At which biaxial strain in the (001) plane does the volume per atom of Cs2BrCl (P4/mmm) reach 38.976 Å³, within 0.100 Å³? You answer this with PBE+D3(BJ) calculations in VASP. Only the settings 0, +1.2, +2.4 and +3.6 % are available for runs.

At +3.6 %, the first calculation yields 39.810 Å³.

So far the result is too high. We know that stretching a crystal usually gives it more volume. This tells us which side to search, and the next run uses +1.2 %, which gives 38.306 Å³.

Drawing a straight line through the last two results puts the target near +2.3 %. The run at +2.4 %, the nearest setting, gives 39.043 Å³.

With this result the search is complete.